Search among 8 crystals that contain silicon for a Fermi velocity of 3.675 ×10⁵ m/s (tolerance 0.090 ×10⁵ m/s). Each candidate run separately, PBE+D3(BJ) in the unnamed plane-wave code. From earlier calculations, volume per atom is already available for each candidate:

```
candidate          volume per atom (Å³)
MgSiN2 (P-6m2)                   12.893
ZnSiSb2 (R3m)                    27.423
SiPbAs2 (R3m)                    28.323
ZnSiCS (R3m)                     15.414
ScInSiS (P3m1)                   23.922
SiSnSb2 (R3m)                    34.374
CdSiN2 (P-6m2)                   14.290
SiTe2 (CdI2 type)                26.367
```

Previous results for crystals that contain silicon: larger volume per atom, mostly higher Fermi velocity. Used to order the candidates. The first candidate, SiSnSb2, gives 4.034 ×10⁵ m/s. Above target, so smaller volume per atom next: SiPbAs2, volume per atom 28.323 Å³, gives 3.691 ×10⁵ m/s. This crystal fits. No further candidates checked.